Using r2SCAN in VASP, we search for the share of Li replaced by Na at which the band gap of LiTaO3 (R-3c) equals 3.19 eV, give or take 0.03 eV. Since calculations could be done at 0, 25, 50, 75 and 100 % only, the question must be answered among these values.

The search opens with a run at 0 %, which gives 3.74 eV. The first run used a setting at the end of the available range, and its result was too high. Only settings on one side therefore remain, and the next to try is 25 %, which gives 3.62 eV. The last step went the right way but not far enough, so we move on to 50 %. It gives 3.49 eV. Still short of the target, we push on to 75 %, where the result is 3.38 eV. Moving in the same direction again, to 100 %, gives 3.21 eV. That is close enough to 3.19 eV, and the search stops after five runs.

The following table summarises each run in turn, from first to last.

```
share replaced (%)  band gap (eV)
0                            3.74
25                           3.62
50                           3.49
75                           3.38
100                          3.21
```